Out of 13 crystals that contain silicon, we want the one with a band gap of 3.258 eV, within 0.200 eV. Candidates are calculated in turn with LDA+U, using SIESTA. We used structures already relaxed with r2SCAN and did not relax them again.

Listed below is the known mean atomic mass for each of the candidates.

| candidate | structure | mean atomic mass (u) |
|---|---|---|
| CdCu4HgSi2O8 | Pm | 47.0 |
| TiSiO4 | F-43m | 23.3 |
| ZrSi2GeO8 | P-1 | 29.0 |
| SiGe3O8 | C2/m | 31.2 |
| Si2GeSnO8 | P-1 | 31.3 |
| TiSi2GeO8 | P-1 | 25.4 |
| Cu2HgSiO4 | Pmn2_1 | 52.5 |
| SiO2 | P6_3/mmc | 20.0 |
| CdCu2SiO4 | Pmn2_1 | 41.4 |
| ZrHfSi2O8 | Cm | 37.8 |
| SiGeO4 | I-4 | 27.5 |
| SnSiO4 | I-4 | 35.1 |
| HfSi2GeO8 | P-1 | 36.3 |

In earlier results for crystals that contain silicon, the band gap was mostly smaller where the mean atomic mass was higher. This tells us which candidate to try next.

We start with SiGeO4: 4.914 eV. That is too high, so the next pick has a higher mean atomic mass: SnSiO4, at 35.1 u. It gives 3.366 eV. That matches the target 3.258 eV within the tolerance, so this is the crystal we wanted.